This entry searches 9 films with (11-20) faces for an ionisation energy of 4.24 eV. A deviation of 0.07 eV is accepted. Each candidate is calculated in turn with rSCAN in GPAW. Before these calculations, all structures were relaxed with PBEsol.

The following table shows the band gap for each candidate. The values come from earlier calculations.

| candidate | crystal structure | film | band gap (eV) |
|---|---|---|---|
| BeGeAs2(11-20) | P3m1 | 9.5 Å | 0.6 |
| GeTe(11-20) | R3m | 10.4 Å | 0.6 |
| CuH(11-20) | wurtzite | 7.1 Å | 1.0 |
| CdSnAs2(11-20) | R-3m | 4.0 Å | 1.4 |
| Si2Ge(11-20) | P3m1 | 3.9 Å, H-capped | 2.4 |
| GaP(11-20) | wurtzite | 3.8 Å | 2.2 |
| VInC2(11-20) | R3m | 10.2 Å | 0.4 |
| AlWN2(11-20) | P3m1 | 5.9 Å | 0.5 |
| CsNbF6(11-20) | R-3 | 8.0 Å | 6.2 |

This search draws on earlier results for films with (11-20) faces. In those, the ionisation energy was mostly higher when the band gap was larger. The next candidate is chosen accordingly.

The search starts with CsNbF6(11-20). The result is 10.15 eV. The target is lower. Hence VInC2(11-20) is tried, whose band gap is smaller at 0.4 eV. Its value is 4.28 eV. This crystal is the one that was looked for.